# Biaxial strain in the (001) plane as a means of adjusting the phonon-limited electron mobility at 300 K of ZnSe (zinc blende)

We sought the biaxial strain in the (001) plane at which the phonon-limited electron mobility at 300 K of ZnSe (zinc blende) reaches 758 cm²/(V s), within 2 cm²/(V s), using PBEsol calculations in Quantum ESPRESSO. Mobilities combine HSE06 bands (VASP) with GGA electron–phonon couplings (Quantum ESPRESSO). Calculations are available only at 0, +0.75, +1.5 and +2.25 %.

At 0 %, the first calculation gave 797 cm²/(V s). The search began at an extreme setting. That run gave a value above the target. All remaining candidates therefore lie on one side. The next run, at +1.5 %, gives 770 cm²/(V s).

The last two runs define a straight line that meets the target at roughly +2.17 %. The nearest setting we could use was +2.25 %, and it gave 758 cm²/(V s). This meets the tolerance. In total, the search required three runs.